To locate the pressure giving a minimum direct gap of 5.0 eV (within 0.1 eV) for CS2 (rutile), a series of G0W0@r2SCAN calculations was run in VASP 6.6.1. The geometries used here were taken from earlier relaxations with HSE06+D3. The grid of settings comprised 0, 2, 4 and 6 GPa only.

The initial setting was 0 GPa, giving 6.1 eV. A value that was too high came from the first run, which used an extreme setting. The remaining settings all lay on one side, so 2 GPa was taken next, with a result of 4.9 eV. This was within the tolerance, and the search ended. An interpolation of the results indicated that exactly 5.0 eV would be obtained at roughly 1.83 GPa.